Adjusting the density of Sc2InN3 (P-3m1) by varying the strain along [0001] under uniaxial stress

We look for the strain along [0001] under uniaxial stress that brings the density of Sc2InN3 (P-3m1) to 5.941 g/cm³ within 0.005 g/cm³, calculating with CHGNet 0.3.0+D3(BJ) in the chgnet package. Calculations are available only at the following settings: -2, -1, 0, +1 and +2 %.

Run 1 is made at 0 %. It gives 5.904 g/cm³. The value so far is too low. Since stretching a crystal usually lowers its density, the next run moves to -1 %, which gives 5.931 g/cm³. The last step went the right way but not far enough, so the next run is at -2 %, further on. It gives 5.954 g/cm³. No available setting meets the target. The neighbouring settings -2 % and -1 % give results on either side of 5.941 g/cm³, yet both fall outside the tolerance. Of the two, -1 % comes closest at 5.931 g/cm³, and linear interpolation places the target at about -1.4 %.